This search asks at which strain along [001] under uniaxial stress the volume per atom of GaP (zinc blende) reaches 20.938 Å³, within 0.010 Å³. MACE-MPA-0 calculations in MACE 0.3.16 answer it. The data set contains runs at -1.6, -0.8, 0, +0.8 and +1.6 % only.

We start at 0 % and obtain 20.883 Å³. The value so far is too low. Since stretching a crystal usually gives it more volume, the search moves to +1.6 %, which gives 20.994 Å³. A straight line through the last two runs reaches the target at about +0.79 %. The nearest available setting is +0.8 %, which gives 20.938 Å³. The result is close enough to the target, and no further run is needed.